## MgPbSeS (R3m): setting the lattice parameter c by means of pressure

Calculations with r2SCAN+rVV10 in the unnamed plane-wave code are carried out at several settings of pressure in order to determine where the lattice parameter c of MgPbSeS (R3m) reaches 22.3256 Å, within 0.0200 Å. Runs can be carried out at 0, 2, 4 and 6 GPa only.

An initial calculation at 4 GPa yields 21.9638 Å. The present value is too low. As pressure usually shortens the lattice parameters, the appropriate next setting is 2 GPa. The calculation at this setting gives 22.1192 Å. From the last two points, a linear estimate puts the target at roughly -0.7 GPa. Using 0 GPa, the nearest available setting, the calculation gives 22.3377 Å. The deviation from 22.3256 Å is within the tolerance. The search is therefore complete after three runs.